The aim is to locate the share of Si replaced by As for which the lattice parameter c of PdRuSi4 (R-3m) comes to 19.6523 Å within 0.0040 Å, using PET-OMAD-S in UPET 0.3.1. We can run the calculation at 0, 3.57, 6.25 and 25 % and at no other setting.

A first calculation at 0 % comes out at 19.6263 Å. The first run used the setting at the very end of the range, and its result was too low, so the search continued with the settings on the only side left, beginning with 3.57 %. It gave 19.6429 Å.

A linear estimate from the last two results points to roughly 5.6 %. Running at 6.25 %, the nearest setting to that, gives 19.6540 Å. This is close enough to the target of 19.6523 Å, and the search ends after three runs.